# Minimum direct gap across crystals of space group Imm2 and the search for a target value

The task is to pick out, from 12 crystals of space group Imm2, a crystal whose minimum direct gap is 1.860 eV within 0.200 eV. Each candidate is calculated in turn with HSEsol, using VASP 6.6.1. I should mention that the geometries were relaxed with r2SCAN before these calculations were done.

Here are the candidates with their mean atomic masses, which are known in advance:

| candidate | mean atomic mass (u) |
|---|---|
| AlGa2As2P | 57.9 |
| GaIn2As3 | 87.4 |
| GaIn2Sb3 | 110.8 |
| Mg3Te2Se | 67.8 |
| GaIn2P3 | 65.4 |
| LaSc3S6 | 46.6 |
| Ga5As3P2 | 63.5 |
| SnSiO4 | 35.1 |
| TiSiO4 | 23.3 |
| GaIn2SbAs2 | 95.2 |
| SiCO4 | 17.3 |
| SrCaSn2Se6 | 83.9 |

What helps here is that, for crystals of space group Imm2, earlier results show a higher mean atomic mass mostly going with a smaller minimum direct gap. I picked candidates on that basis.

Starting with GaIn2P3, the result was 1.610 eV. The value is too low, so the next choice was Ga5As3P2, whose mean atomic mass is lower at 63.5 u. It came out at 1.806 eV. That matches the target of 1.860 eV within the tolerance, so this is the crystal I was looking for. It took two runs to find it.